**The maximum zone-centre phonon frequency without LO shift of crystals that contain tellurium and the closest match to a target**

Of 12 crystals that contain tellurium, one is sought whose maximum zone-centre phonon frequency without LO shift comes to 263.9 cm⁻¹, within 7.0 cm⁻¹. Each candidate is calculated in turn with PBE+D3(BJ) in CP2K 2026.2.

Earlier calculations give the mean nearest-neighbour distance of each candidate:

```json
[
  {"candidate": "LaInTe3 (P3m1)", "mean nearest-neighbour distance (Å)": 2.95},
  {"candidate": "LaAlTe3 (P3m1)", "mean nearest-neighbour distance (Å)": 2.82},
  {"candidate": "Sb2TeSe2 (R-3m)", "mean nearest-neighbour distance (Å)": 2.90},
  {"candidate": "BiSb3Te4Se2 (Cm)", "mean nearest-neighbour distance (Å)": 2.98},
  {"candidate": "Ga2TeSe (P-3m1)", "mean nearest-neighbour distance (Å)": 2.52},
  {"candidate": "Zn2TeS (P3m1)", "mean nearest-neighbour distance (Å)": 2.41},
  {"candidate": "ZnTe (zinc blende)", "mean nearest-neighbour distance (Å)": 2.65},
  {"candidate": "Cd6Te3SeS2 (P31m)", "mean nearest-neighbour distance (Å)": 2.64},
  {"candidate": "ZnCdTeSe (Pmm2)", "mean nearest-neighbour distance (Å)": 2.58},
  {"candidate": "Sb2Te2Se (R-3m)", "mean nearest-neighbour distance (Å)": 3.00},
  {"candidate": "Hg6Te3SeS2 (P31m)", "mean nearest-neighbour distance (Å)": 2.66},
  {"candidate": "LiAlTe2 (R3m)", "mean nearest-neighbour distance (Å)": 2.57}
]
```

For crystals that contain tellurium, earlier results link a larger mean nearest-neighbour distance to a lower maximum zone-centre phonon frequency without LO shift in most cases. The choice of the next candidate follows this trend.

For the first candidate, ZnTe, the maximum zone-centre phonon frequency without LO shift comes out as 183.7 cm⁻¹.

To raise the result, a crystal with a smaller mean nearest-neighbour distance is taken: Zn2TeS (2.41 Å). Its result is 298.9 cm⁻¹.

By a linear estimate, the target lies at a mean nearest-neighbour distance of about 2.48 Å. The next candidate is Ga2TeSe, nearest at 2.52 Å, with a result of 321.1 cm⁻¹.

Against the rule of thumb, Ga2TeSe moved the result away from the target. The mean nearest-neighbour distance alone does not decide the outcome. To lower the result, a crystal with a larger mean nearest-neighbour distance is taken: Cd6Te3SeS2 (2.64 Å). Its result is 261.7 cm⁻¹.

The result lies within the tolerance, so this crystal is the one sought. The search took four runs.